Exercise: which of 10 crystals that contain tantalum has a mean nearest-neighbour distance of 2.226 Å, within 0.020 Å? The mean nearest-neighbour distance is calculated with SevenNet-0 in SevenNet, one candidate at a time.

The mean atomic mass of each candidate is already known. It is listed below.

```
candidate          mean atomic mass (u)
TiTaSiC (R3m)                     67.23
Ta2Co21B6 (Fm-3m)                 57.39
TaGaO4 (Pmc2_1)                   52.44
TaNb5C6 (P-62m)                   59.80
Ta3NbCr2C6 (P3)                   67.65
TaBiO4 (Cmmm)                     75.65
TaMo3CN3 (P3m1)                   65.35
TaVO5 (Pmn2_1)                    44.56
Ti2TaVO8 (P1)                     37.97
TaPO4 (Cmcm)                      45.99
```

To choose, we look at earlier results for crystals that contain tantalum. There, a larger mean nearest-neighbour distance mostly goes with a higher mean atomic mass. The search begins with Ti2TaVO8, which gives 1.929 Å. The result lies below the target. So we turn to TaNb5C6, which has a higher mean atomic mass of 59.80 u. Its value is 2.239 Å. This crystal meets the target of 2.226 Å. We stop after two runs.